Using VASP with r2SCAN+D3(BJ), we calculate the volume per atom of 9 crystals with the fluorite structure one at a time, until one reaches 23.875 Å³ within 0.600 Å³.

The following table shows the mean atomic mass for all candidates, taken as known.

| candidate | mean atomic mass (u) |
|---|---|
| CuN2 | 31 |
| LuH2 | 59 |
| SrH2 | 30 |
| BeCl2 | 27 |
| HgCl2 | 90 |
| CaH2 | 14 |
| MoO2 | 43 |
| ZrSe2 | 83 |
| AuSb2 | 147 |

In earlier results for crystals with the fluorite structure, crystals whose mean atomic mass is higher mostly have a volume per atom that is larger. This gives us a reasonable order in which to try the candidates.

We start the search with SrH2 and obtain 16.507 Å³.

The result is below the target. We therefore choose a candidate with a higher mean atomic mass, namely ZrSe2 at 83 u, and obtain 23.430 Å³.

This crystal is the one we were looking for, so the search ends here.